The question considered is which biaxial strain in the (100) plane brings the density of NiPdSiGe (P4mm) to 7.91 g/cm³, with a tolerance of 0.01 g/cm³. It is answered by PET-OMat-S calculations in UPET. Calculations are available only at the following settings: -1.6, -0.8, 0, +0.8 and +1.6 %.

A first calculation at 0 % gives 7.94 g/cm³. As stretching a crystal usually lowers its density, and the value obtained so far was too high, the search continued with +1.6 %. The result was 7.89 g/cm³.

From the last two points, a linear estimate puts the target at roughly +0.96 %. The nearest setting is +0.8 %, where the result is 7.91 g/cm³. The result is close enough to 7.91 g/cm³, so no further runs are needed. The search took three runs.